The biaxial strain in the (010) plane at which the density of NaZrTiBiO6 (Cm) attains 4.555 g/cm³, to within 0.009 g/cm³, is to be determined. For this purpose, calculations are carried out with PBE using VASP. The settings open to calculation are restricted to 0, +0.8, +1.6 and +2.4 %.

The starting point is 0 %, for which 4.672 g/cm³ is found.
The value obtained so far is too high. Since stretching a crystal usually lowers its density, the next run is made at +1.6 %, which gives 4.556 g/cm³.
Since this falls within the tolerance, the search is complete, two runs having been made.